Calculations with PBE in VASP are used to find at which thickness of a film with (100) faces the electron affinity of SnO2 (rutile) equals 6.456 eV, within 0.020 eV. Calculations are available only at 4.8, 7.2, 9.7 and 12.1 Å.

The search begins at 4.8 Å, which gives 6.298 eV. The search began at the end of the range of settings, where the result came out too low. This leaves settings on one side only. With 7.2 Å the calculation gives 6.457 eV. The result is within the tolerance, and with that the search is complete after two runs.